The aim is to find, by calculation with PBE in VASP, the share of Ga replaced by In for which the lattice parameter b of Al4Ga3As6P (Cm) equals 4.16 Å within 0.01 Å. Calculations are available at 0, 33.3, 66.7 and 100 % and at no other settings.

We begin at 66.7 %, where the calculation yields 4.12 Å.

With only one value, and that one below the target, the direction of the next step is not yet known. A run at 100 % is therefore added, giving 4.16 Å. This lies within the tolerance of the target, and the search ends after two runs.